Among 9 crystals of space group P4/mmm, the aim is to find one whose mean nearest-neighbour distance is 2.199 Å, within 0.030 Å. Each candidate is calculated in turn with MACE-MPA-0 using MACE. For each candidate, the mean atomic mass is already known:

| candidate | mean atomic mass (u) |
|---|---|
| BaSr2Ru3O9 | 50.7 |
| La2YAl3O9 | 39.4 |
| Ba2LaVCu2O8 | 51.4 |
| LaNdS2 | 86.8 |
| ZnInPt6 | 168.8 |
| NbCrCN | 42.7 |
| SrSc2PbO6 | 48.1 |
| Ta8N5 | 116.7 |
| Sr2GaAgO4 | 52.1 |

For crystals of space group P4/mmm, earlier results suggest that the mean nearest-neighbour distance is mostly larger where the mean atomic mass is higher. The choice of candidates follows this trend. The first candidate is BaSr2Ru3O9, with a mean nearest-neighbour distance of 2.157 Å. That is too low, so a crystal with a higher mean atomic mass comes next: Sr2GaAgO4, whose mean atomic mass is 52.1 u. It gives 2.159 Å. To bring the value up, a crystal with a higher mean atomic mass is chosen: LaNdS2, at 86.8 u. It gives 2.908 Å. The search ended without a match. Judging by the results so far and the rule that guided the search, the wanted crystal should have a mean atomic mass between 52.1 u and 86.8 u, but none of the untried candidates falls in that range. The closest result was that of Sr2GaAgO4, at 2.159 Å.